Search over biaxial strain in the (001) plane for a chosen in-plane stress of AuPdSn8 (C222)

At which biaxial strain in the (001) plane does the in-plane stress of AuPdSn8 (C222) reach −2.1 GPa, within 0.2 GPa? I answer this with PET-OMAD-S calculations in UPET 0.3.1. In this workflow I am limited to the settings -2, -1, +1 and +2 %.

My first run is at +2 % and gives 1.7 GPa. So far the result has been too high. More stretching needs more tensile stress, which is why I chose −1 % for the next run. The result was −1.0 GPa. The straight line through the last two results crosses the target at about −2.2 %. At the nearest setting, −2 %, I get −2.0 GPa. This result is close enough to the target of −2.1 GPa, and I end the search after three runs.